Which of 15 films that contain mercury has an electron affinity of 3.910 eV, within 0.040 eV? We calculate the electron affinity for one candidate at a time, using PBE in the unnamed code.

Earlier calculations give the band gap for each candidate. They are listed in the table below.

| candidate | crystal structure | film | band gap (eV) |
|---|---|---|---|
| Cd2Hg3Te3Se2(010) | Cm | 4.6 Å | 1.46 |
| CdHgSeS(11-20) | P3m1 | 6.5 Å | 1.45 |
| Hg5Te2S3(11-20) | R3m | 4.4 Å | 1.35 |
| Hg3TeS2(11-20) | P3m1 | 8.8 Å | 0.74 |
| Zn2Hg2TeSe2S(11-20) | R3m | 4.3 Å | 1.67 |
| Mg2Hg2SeS3(11-20) | R3m | 6.3 Å | 1.68 |
| Cd3Hg2SeS4(11-20) | R3m | 4.2 Å | 1.64 |
| Cd2Hg2Te3Se(11-20) | R3m | 11.6 Å | 0.61 |
| ZnHg2SeS2(11-20) | P3m1 | 6.2 Å | 1.15 |
| CdHgS2(11-20) | P3m1 | 8.4 Å | 1.34 |
| ZnHg4S5(11-20) | R3m | 6.2 Å | 1.08 |
| HgSnCO(11-20) | R3m | 14.5 Å | 0.23 |
| ZnCdHgTe3(010) | Imm2 | 6.9 Å | 1.15 |
| Hg5Te3Se2(11-20) | R3m | 6.9 Å | 0.67 |
| HgCdSe2(110) | Pmn2_1 | 11.4 Å | 0.67 |

Among films that contain mercury, a larger band gap mostly goes with a smaller electron affinity. This is known from earlier results. It guided my choice.

We start with Hg5Te2S3(11-20). The result is 3.974 eV.

This is too high. So we pick a crystal with a larger band gap: CdHgSeS(11-20), with 1.45 eV. It gives 4.340 eV.

For CdHgSeS(11-20), the result went the wrong way. The rule of thumb does not hold here. The band gap alone does not decide the result. The search goes on. Since the result is too high, we look for a larger band gap. Zn2Hg2TeSe2S(11-20) has 1.67 eV. Its result is 3.936 eV.

This result is within the tolerance, so the search is over. This is the crystal we wanted.